One candidate at a time, PBE calculations in VASP 6.6.1 give the formation energy of 10 crystals that contain aluminium, until one reaches -0.50 eV/atom within 0.08 eV/atom. The volume per atom of each candidate is known from earlier calculations:

<table>
<tr><th>candidate</th><th>structure</th><th>volume per atom (Å³)</th></tr>
<tr><td>AlGa2SbAs2</td><td>Imm2</td><td>25.79</td></tr>
<tr><td>AlGa2AsN2</td><td>I-4m2</td><td>14.58</td></tr>
<tr><td>ScAlInN3</td><td>Cc</td><td>13.52</td></tr>
<tr><td>Al4Sb2AsP</td><td>R3m</td><td>26.05</td></tr>
<tr><td>MnAl2Pb3</td><td>R-3c</td><td>24.77</td></tr>
<tr><td>LiHf2AlO6</td><td>P4/mmm</td><td>13.15</td></tr>
<tr><td>Al6As5P</td><td>P31m</td><td>23.06</td></tr>
<tr><td>Al3Cu2</td><td>P-3m1</td><td>15.00</td></tr>
<tr><td>AlCuW2O8</td><td>P2</td><td>10.71</td></tr>
<tr><td>AlCuAg</td><td>P3m1</td><td>15.27</td></tr>
</table>

For crystals that contain aluminium, earlier results show volumes per atom and formation energies rising together in most cases, and the choice of candidates follows this. The first candidate is LiHf2AlO6, with a formation energy of -2.37 eV/atom. To raise the result, AlGa2SbAs2 is chosen for its larger volume per atom of 25.79 Å³. It gives -0.29 eV/atom. Linear estimation from the last two results suggests a volume per atom near 24.51 Å³. Among the remaining crystals, MnAl2Pb3 with 24.77 Å³ is closest and gives 0.39 eV/atom. MnAl2Pb3 takes the result further from the target, contrary to expectation from its volume per atom. Other factors matter, and the search continues. To lower the result, AlCuAg is chosen for its smaller volume per atom of 15.27 Å³. It gives -0.03 eV/atom. The result is too high. Next is AlGa2AsN2, whose volume per atom is smaller (14.58 Å³), giving -0.44 eV/atom. This lies within tolerance, so this crystal is the one sought.